## Screening films with (100) faces for a target work function

We sought, among 13 films with (100) faces, a crystal with a work function of 3.59 eV to within 0.08 eV. Candidates were calculated one after another with PBE using SIESTA 5.4.2. Earlier calculations provide the mean nearest-neighbour distance for all candidates, as summarised below.

```
candidate	crystal structure	film	mean nearest-neighbour distance (Å)
CuAuSb(100)	–	8 Å, Au at the surface	2.69
Li7Sn2(100)	Cmmm	9.7 Å	2.74
Ni4Si3Ge(100)	–	10 Å, Ge at the surface	2.33
TiNbO4(100)	Cmmm	13.2 Å	1.93
NiSi(100)	Pnma	5.1 Å	2.29
NiIrGe2(100)	Pmn2_1	7.3 Å	2.42
Ni2Ge(100)	Pnma	7.7 Å	2.38
LiCu3(100)	I4/mmm	9.1 Å	2.51
Cu2AgSn(100)	–	7 Å, Cu at the surface	2.78
VNi4Si2Ge(100)	–	9 Å, V at the surface	2.34
Rb2PtS2(100)	Immm	3.7 Å	2.64
Ti2SiGe3(100)	C2	4.3 Å	2.60
TiCu(100)	P4/nmm	4.7 Å	2.59
```

For films with (100) faces, earlier results indicate that the work function is mostly smaller where the mean nearest-neighbour distance is larger. The search made use of this relation.

We began with TiCu(100), for which the work function is 3.05 eV. As the result falls short of the target, we turned to a crystal with a smaller mean nearest-neighbour distance, namely NiIrGe2(100) (2.42 Å), which yields 4.49 eV. Linear estimation from the two most recent results points to a mean nearest-neighbour distance of about 2.53 Å. Among the remaining crystals, LiCu3(100), with 2.51 Å, is closest and gave 3.61 eV. As this value matches the target within the tolerance, the search ends with this crystal, after three runs in total.